The task is to find, among 14 crystals that contain niobium, one with a maximum zone-centre phonon frequency without LO shift of 303.02 cm⁻¹, within 20.00 cm⁻¹. Candidates are calculated one after another with PET-MAD-S 1.6 in UPET. From earlier calculations we already know the mean nearest-neighbour distance of every candidate, as the following table shows.

```json
[
  {"candidate": "TaNbMo2 (P2/m)", "mean nearest-neighbour distance (Å)": 2.779},
  {"candidate": "ScNbH2 (Pmmm)", "mean nearest-neighbour distance (Å)": 1.947},
  {"candidate": "NbMoN2 (P4/mmm)", "mean nearest-neighbour distance (Å)": 2.185},
  {"candidate": "TiNbIr4 (F-43m)", "mean nearest-neighbour distance (Å)": 2.715},
  {"candidate": "Ta2Nb2MoC5 (R-3m)", "mean nearest-neighbour distance (Å)": 2.219},
  {"candidate": "TaNb6C7 (P-6m2)", "mean nearest-neighbour distance (Å)": 2.269},
  {"candidate": "TaNb2VN4 (P3m1)", "mean nearest-neighbour distance (Å)": 2.181},
  {"candidate": "ZrTiNb4Si12 (P2)", "mean nearest-neighbour distance (Å)": 2.556},
  {"candidate": "TaNb2P3 (I4/mmm)", "mean nearest-neighbour distance (Å)": 2.485},
  {"candidate": "Ta2NbWS8 (P-1)", "mean nearest-neighbour distance (Å)": 2.414},
  {"candidate": "Ti2NbMoN4 (Cmmm)", "mean nearest-neighbour distance (Å)": 2.145},
  {"candidate": "RbNbO3 (P4mm)", "mean nearest-neighbour distance (Å)": 2.084},
  {"candidate": "Ta2Nb3C2N3 (Amm2)", "mean nearest-neighbour distance (Å)": 2.233},
  {"candidate": "TaNb2N3 (R32)", "mean nearest-neighbour distance (Å)": 2.225}
]
```

The choice is guided by earlier results for crystals that contain niobium, in which a larger mean nearest-neighbour distance mostly goes with a lower maximum zone-centre phonon frequency without LO shift.

1. First, ZrTiNb4Si12 is calculated, with a result of 382.31 cm⁻¹.
2. Because the last result is too high, the next choice is TiNbIr4, a crystal with a larger mean nearest-neighbour distance (2.715 Å). It gives 295.49 cm⁻¹.

With this result inside the tolerance, the search stops here, after two runs.